Among 13 tellurium-doped crystals that contain sulfur, the aim is to find one with a change in volume per atom of 3.1 %, within 0.1 %, calculating one candidate at a time with Stillinger-Weber in LAMMPS.

Values of the distance to the site's neighbours, known from earlier calculations, are collected below for all candidates.

| candidate | crystal structure | defect | mean distance to neighbours (Å) |
|---|---|---|---|
| Cd4Hg2SeS5 | Cm | Te-doped, cell of 36 atoms | 2.72 |
| Cd6SeS5 | Cm | Te-doped, cell of 24 atoms | 2.71 |
| CdHgS2 | P6_3mc | Te-doped, cell of 32 atoms | 2.70 |
| Cd3SeS2 | Imm2 | Te-doped, cell of 30 atoms | 2.73 |
| CdS | zinc blende | Te-doped, cell of 32 atoms | 2.71 |
| Zn2Cd2HgS5 | R3m | Te-doped, cell of 30 atoms | 2.66 |
| ZnS | zinc blende | Te-doped, cell of 32 atoms | 2.58 |
| HgS | zinc blende | Te-doped, cell of 32 atoms | 2.74 |
| CdZnS2 | P3m1 | Te-doped, cell of 36 atoms | 2.64 |
| Cd3Hg3Se5S | P3m1 | Te-doped, cell of 36 atoms | 2.75 |
| CdHgSeS | P3m1 | Te-doped, cell of 36 atoms | 2.73 |
| Zn2SeS | P-4m2 | Te-doped, cell of 32 atoms | 2.59 |
| Cd5Se2S3 | R3m | Te-doped, cell of 30 atoms | 2.72 |

Earlier results for tellurium-doped crystals that contain sulfur show that those with a larger distance to the site's neighbours mostly have a smaller change in volume per atom. This guides the choice among the candidates.

Starting with Te-doped CdS, the calculation gives 2.0 %. Next comes Te-doped CdZnS2, chosen for its smaller distance to the site's neighbours of 2.64 Å because the last result was too low, and it yields 2.3 %. Too low a result points to a smaller distance to the site's neighbours, and Te-doped ZnS, at 2.58 Å, is calculated next, yielding 3.1 %. This crystal is therefore the one that was sought.